# Search of point defects in crystals that contain antimony for a given change in volume per atom

Target: change in volume per atom of −1.5 %, tolerance 0.2 %, among 14 point defects in crystals that contain antimony. Change in volume per atom is computed per candidate, using PBE in GPAW. Earlier calculations supply distance to the site's neighbours for all candidates, listed below.

<table>
<tr><th>candidate</th><th>crystal structure</th><th>defect</th><th>mean distance to neighbours (Å)</th></tr>
<tr><td>AlInSbAs</td><td>R3m</td><td>Sn-doped, cell of 28 atoms</td><td>2.768</td></tr>
<tr><td>Ga3In3SbAs5</td><td>Cm</td><td>Si-doped, cell of 36 atoms</td><td>2.502</td></tr>
<tr><td>Tl3SbTe3</td><td>R3m</td><td>16.7% Zn</td><td>3.913</td></tr>
<tr><td>Al3SbAs2</td><td>I-4m2</td><td>Ge-doped, cell of 30 atoms</td><td>2.486</td></tr>
<tr><td>In6SbAs4P</td><td>R3</td><td>Si-doped, cell of 24 atoms</td><td>2.595</td></tr>
<tr><td>Ga3InSb4</td><td>Amm2</td><td>25% Sn</td><td>2.746</td></tr>
<tr><td>Ga3Sb2As</td><td>P3m1</td><td>12.5% Ge</td><td>2.485</td></tr>
<tr><td>In4SbAs3</td><td>P-43m</td><td>Te-doped, cell of 32 atoms</td><td>2.917</td></tr>
<tr><td>GaInSb2</td><td>P3m1</td><td>12.5% Si</td><td>2.532</td></tr>
<tr><td>Cu2BiSb</td><td>P-6m2</td><td>12.5% Cd, −2% biaxial strain in the (0001) plane</td><td>2.756</td></tr>
<tr><td>SbAs4</td><td>C2/m</td><td>Bi-doped, cell of 30 atoms</td><td>3.107</td></tr>
<tr><td>CdSnSbP</td><td>R3m</td><td>Se-doped, cell of 28 atoms</td><td>2.775</td></tr>
<tr><td>Al2SbAs</td><td>Cm</td><td>16.7% Ge</td><td>2.694</td></tr>
<tr><td>LiZnSb</td><td>Pmmn</td><td>Cd-doped, +0.5% biaxial strain in the (100) plane, cell of 24 atoms</td><td>3.164</td></tr>
</table>

Among point defects in crystals that contain antimony, earlier results link a larger distance to the site's neighbours to a larger change in volume per atom in most cases. The search uses this to pick the next candidate.

Si-doped Ga3In3SbAs5 is run first and gives −0.3 %.

The result is above target, so Ga3Sb2As with 12.5% Ge, with a smaller distance to the site's neighbours of 2.485 Å, is next. It gives −1.9 %.

The result is below target, so Ge-doped Al3SbAs2, with a larger distance to the site's neighbours of 2.486 Å, is next. It gives −1.4 %.

Target met. This crystal ends the search after three runs.